## Among crystals of space group P3m1, a crystal with the wanted estimated Vickers hardness

One candidate at a time, PET-OMAD-S calculations in UPET 0.3.1 give the estimated Vickers hardness of 14 crystals of space group P3m1, with the aim of reaching 7.16 GPa within 0.40 GPa.

For each candidate, the volume per atom is already known from earlier calculations and is given below.

```
candidate   volume per atom (Å³)
Si5Ge                     20.413
SiGe11                    22.491
Al2InSb3                  30.840
Al2BSb3                   25.204
In2AsP                    26.795
SiC7                       6.741
AlIn2As3                  26.390
Ga3AsPN                   17.825
AlB3P4                    13.386
AlIn5N6                   14.673
Al6SbAs2P3                22.524
Al6Sb2AsP3                23.482
SiSn                      26.870
Ga2InSb3                  30.524
```

Since earlier results for crystals of space group P3m1 show that those with a larger volume per atom mostly have a lower estimated Vickers hardness, the volume per atom of each candidate offered a guide to where its estimated Vickers hardness would lie. The first result is that of AlIn5N6: 8.01 GPa. The result is too high. Turning to a larger volume per atom, the next candidate is Si5Ge (20.413 Å³), which gives 7.35 GPa. With this, the search has found the crystal it was looking for after two runs.